We look among 8 crystals that contain nitrogen for one with an effective hole mass of 1.087 mₑ, within 0.010 mₑ. The effective hole mass is calculated for one candidate at a time, with revPBE in VASP 6.6.1. For each candidate, the band gap is known from earlier calculations. The values are as follows.

| candidate | structure | band gap (eV) |
|---|---|---|
| YSc2GaN4 | I4/mmm | 0.60 |
| Zr2Si3GeN8 | R-3m | 2.20 |
| InBN2 | P3m1 | 0.74 |
| YSc2AlN4 | I4/mmm | 0.46 |
| Sc2AlN3 | I4/mmm | 0.36 |
| AlBAsN | R3m | 0.40 |
| Zr3Si3N8 | R-3m | 1.11 |
| ZrSi3Ge2N8 | R-3m | 0.71 |

Earlier results for crystals that contain nitrogen show that a larger band gap mostly goes with a larger effective hole mass. This guides the choice.

First, YSc2GaN4: the effective hole mass is 0.399 mₑ.

Below the target, the search moves to a larger band gap and takes Zr2Si3GeN8 (2.20 eV). This gives 1.094 mₑ.

The result is close enough to 1.087 mₑ, so this is the crystal looked for.